# Adjusting biaxial strain in the (0001) plane to reach a chosen in-plane stress in HfTi4Se10 (P-3m1)

Goal for HfTi4Se10 (P-3m1): find the biaxial strain in the (0001) plane that gives an in-plane stress of 1.1 GPa, to within 0.2 GPa. Runs are done in VASP at the PBE+D3(BJ) level. Calculations are limited to -1.5, -0.75, +0.75 and +1.5 %.

At −1.5 % the result is −2.1 GPa. So far the value is too low. Known from physics: more stretching needs more tensile stress. Next run uses −0.75 % and gives −1.0 GPa. Drawing a straight line through the two latest results points to roughly +0.68 %. At +0.75 %, the nearest setting, the value is 1.0 GPa. This meets the target of 1.1 GPa. Search ends.